# Finding the biaxial strain in the (001) plane at which TiO2 (I4_1/amd) reaches a wanted density

Using LAMMPS with Buckingham, we search for the biaxial strain in the (001) plane at which the density of TiO2 (I4_1/amd) equals 3.925 g/cm³, allowing 0.009 g/cm³. Runs can be performed at -2.4, -1.2, 0, +1.2 and +2.4 %, but not at any intermediate setting.

Starting at 0 %, we obtain 3.900 g/cm³. So far the value is too low. We know that stretching a crystal usually lowers its density, so the search continues with -2.4 % and obtains 3.981 g/cm³. A straight line through the last two runs reaches the target at about -0.7 %. The nearest available setting, -1.2 %, gives 3.944 g/cm³. No available setting meets the tolerance. The neighbours -1.2 % and 0 % bracket the target of 3.925 g/cm³, and -1.2 % comes closest at 3.944 g/cm³. Linear interpolation puts the target near -0.7 %.